Calculations with PBEsol in VASP are used to find the biaxial strain in the (001) plane at which MnCoCu2O4 (I-4m2) has a volume per atom of 9.334 Å³. A deviation of up to 0.005 Å³ is accepted. The available settings are -1, -0.5, 0, +0.5 and +1 %, and no others can be run.

The first run, at 0 %, gives 9.362 Å³. The current result is too high, and stretching a crystal usually gives it more volume. The search therefore continues with -1 %, which gives 9.315 Å³.

A straight line through the last two points crosses the target at about -0.60 %. Of the available settings, -0.5 % is nearest. It gives 9.335 Å³. This is within the tolerance. The search is complete.